At which pressure does the density of Ni2AsBr (P-6m2) come to 7.858 g/cm³, within a tolerance of 0.050 g/cm³? Calculations with PBEsol, carried out in VASP, are used to answer this. Runs were possible at 0, 5, 10 and 15 GPa only, and the discussion below is confined to these settings.

Beginning at 0 GPa, the first run returns 7.181 g/cm³.

At 5 GPa, the calculation gives 7.546 g/cm³. This setting was selected because the preceding value was too low and because pressure raises the density.

Drawing a straight line through the two most recent results, the target would be met at approximately 9.3 GPa. The calculation is therefore made at 10 GPa, the nearest available setting, and gives 7.862 g/cm³.

With this result, the target of 7.858 g/cm³ is met within the tolerance, and the search concludes after three runs.